### Screening crystals that contain indium for a target effective hole mass

In this section, 9 crystals that contain indium were searched for one with an effective hole mass of 0.083 mₑ to within 0.020 mₑ. The runs were made one after another with PBEsol in VASP 6.6.1.

Values of the band gap, known for each candidate from earlier work, are given in the table below.

```
candidate            band gap (eV)
InBN2 (R-3m)                  0.44
GaInB2N4 (P2/m)               1.53
Al2GaIn2N5 (Cm)               1.12
ScGa4In3N8 (P1)               1.03
ZnInPTe (R3m)                 0.48
Al3GaIn8P12 (P1)              1.07
Y4InN5 (R-3m)                 0.64
AlGa2InAsP3 (Pm)              0.95
Al2GaIn3As6 (P-4m2)           0.35
```

Among crystals that contain indium, a larger band gap had mostly gone with a larger effective hole mass in earlier results. The choice of candidates followed this trend. A first calculation, for ZnInPTe, gave an effective hole mass of 0.142 mₑ. Since the result was too high, the search moved to InBN2, a crystal with a smaller band gap of 0.44 eV. Its value was 0.468 mₑ. For InBN2, the value moved away from the target rather than toward it. This showed that the band gap did not decide everything, and the search was continued. As the value was above the target, Al2GaIn3As6 was calculated next, having a smaller band gap, 0.35 eV. It gave 0.070 mₑ. This crystal was therefore the one sought, and the search ended after three runs.